Identification of a crystal with a target volume per atom among crystals of space group P-6m2

The question to be answered is which of 9 crystals of space group P-6m2 has a volume per atom of 26.53 Å³, within 0.20 Å³. The volume per atom is calculated for one candidate at a time with r2SCAN+D3(BJ) in the unnamed plane-wave code. The following table gives the known mean atomic mass of every candidate.

```
candidate  mean atomic mass (u)
Al2GaB3N6                  20.0
In2CdSnO6                  55.7
InBPN                      42.7
In2CdGeO6                  51.1
InS                        73.4
TiReS4                     60.4
ReMoS4                     68.4
In2CdSiO6                  46.6
LaScO3                     46.4
```

The selection is guided by earlier results for crystals of space group P-6m2, in which a higher mean atomic mass mostly accompanies a larger volume per atom. The first candidate chosen is TiReS4. Its volume per atom is calculated as 18.33 Å³. The value lies below the target. A candidate with a higher mean atomic mass is therefore needed, and InS, with 73.4 u, is calculated, giving 26.40 Å³. The crystal sought has thus been found, after two runs.